Exercise: at which strain along [001] under uniaxial stress does the band gap of CsLaSn2O6 (P4/mmm) reach 1.76 eV, within 0.01 eV? We answer this with r2SCAN calculations in VASP. Consider only -1.5, -1, -0.5 and 0 %, since runs at any other setting are not possible here.

We begin at 0 % and obtain 1.72 eV.

At the outermost setting the value is too low. The remaining candidates all lie on one side, and the next is -1 %. This run gives 1.80 eV.

A straight line through the last two runs reaches the target at about -0.50 %. The nearest available setting is -0.5 %, which gives 1.76 eV.

This meets the target: at -0.5 % the value is 1.76 eV. The search took three runs.